## Tuning the lattice parameter a of Ge (P6_3/mmc) by share of Ge replaced by Li

The aim was to find the share of Ge replaced by Li at which the lattice parameter a of Ge (P6_3/mmc) came to 3.895 Å, within 0.006 Å. The runs used r2SCAN in the unnamed code. Only a fixed set of settings was available for the simulations: 0, 1.39, 3.12 and 12.5 %.

Starting at 3.12 %, the calculation returned 3.995 Å. Too high, and with only one point the direction was unknown. A second run at 12.5 % gave 3.892 Å. With that, the target of 3.895 Å was met, and the search stopped.